## What biaxial strain in the (0001) plane gives In2O3 (R-3c) the density we want?

We want the biaxial strain in the (0001) plane at which In2O3 (R-3c) has a density of 7.37 g/cm³, to within 0.01 g/cm³, and we find it with PBEsol calculations in VASP. The possible settings are -2.4, -1.6, -0.8 and 0 %. Runs at other values are not an option.

A first calculation at 0 % yields 7.21 g/cm³.
With the current value too low, we can use a simple physical fact. Stretching a crystal usually lowers its density. Following this, the search moves to -1.6 % and obtains 7.32 g/cm³.
The linear estimate from the last two runs is about -2.33 %. The nearest setting to that is -2.4 %, and the run there gives 7.37 g/cm³.
That is within the tolerance, so the search ends here after three runs.